At what biaxial strain in the (0001) plane does the in-plane stress of WSe2 (P6_3/mmc) reach 1.8 GPa, within 0.4 GPa? Calculations with GFN1-xTB in tblite 0.8.0 were used to find out. Bear in mind that we can only look at -2, -1, +1 and +2 %, since those are the settings for which runs can be done here.

The first run, at +2 %, gives 3.8 GPa.

The value so far is too high. Since more stretching needs more tensile stress, the next setting to try is −1 %, which gives −2.1 GPa.

A straight line through the last two runs reaches the target at about +1.0 %. The nearest available setting is +1 %, which gives 1.9 GPa.

The search is finished: the result lies within the tolerance, reached in three runs.